We look for the strain along [1-100] under uniaxial stress that brings the minimum direct gap of AlInP2 (P3m1) to 1.18 eV. A deviation of 0.01 eV is allowed. The method is PBEsol, in GPAW. Runs are possible only at 0, +1, +2 and +3 %.

At 0 %, the first run gives 1.28 eV.

The first run sat at an end of the range. Its value was too high. So only the settings on one side are left. We try +1 % next and get 1.24 eV.

Right direction, not far enough. We continue to +2 % and get 1.18 eV.

This meets the target 1.18 eV. No further runs are needed.